## Mean nearest-neighbour distance of RbNaH2O2 (Pm) as a function of strain along [001] under uniaxial stress

The question is: what strain along [001] under uniaxial stress brings the mean nearest-neighbour distance of RbNaH2O2 (Pm) to 1.471 Å, to within 0.001 Å? The calculations use PBEsol in ABINIT. For this question, the set of allowed settings is fixed: -3, -2, -1 and 0 %.

The first run, at 0 %, gives 1.481 Å. The next run uses -1 % and gives 1.476 Å. This choice follows from two facts: the value so far is too high, and stretching a crystal usually moves its atoms apart. A linear estimate from the last two runs puts the target near -2.0 %. We use the closest available setting, -2 %. It gives 1.471 Å. This lies within the tolerance around the target, and the search is complete after three runs.